A crystal with the wanted band gap among crystals of space group R3 that contain oxygen

Here is how I searched 15 crystals of space group R3 that contain oxygen for a band gap of 5.493 eV, within 0.200 eV. The runs used rSCAN in GPAW, one candidate at a time. Before these runs, the structures were relaxed with a different method, PBEsol. The table lists the mean atomic mass of each candidate. These values were known beforehand.

```
candidate   mean atomic mass (u)
NaLiBi2O6                   54.4
In3BiO6                     64.9
Fe2BiSbO6                   53.8
KLiBi2O6                    56.0
Li2TaNbO6                   38.4
Lu2AlGaO6                   54.3
WGe3Pb3O12                  64.0
Al2GaInO6                   33.5
Fe2BiAsO6                   49.2
Sc2AlGaO6                   28.3
Sc2GaInO6                   37.0
ScGa2InO6                   39.5
ScAlGaBiO6                  44.7
WSn3Pb3O12                  71.2
Li2GeTeO6                   31.0
```

I chose by mean atomic mass. In earlier results for crystals of space group R3 that contain oxygen, crystals with a higher mean atomic mass mostly have a smaller band gap.

First up was Sc2GaInO6. The result was 3.938 eV. The result was below the target. So I went to a lower mean atomic mass and chose Li2GeTeO6 (31.0 u). That gave 3.838 eV. Li2GeTeO6 went the wrong way, despite the rule of thumb. Mean atomic mass clearly isn't the whole story. The search continued. We are below the target and go to a lower mean atomic mass: the calculation for Sc2AlGaO6, with a mean atomic mass of 28.3 u, yields 5.429 eV. This one fits, so I stopped here.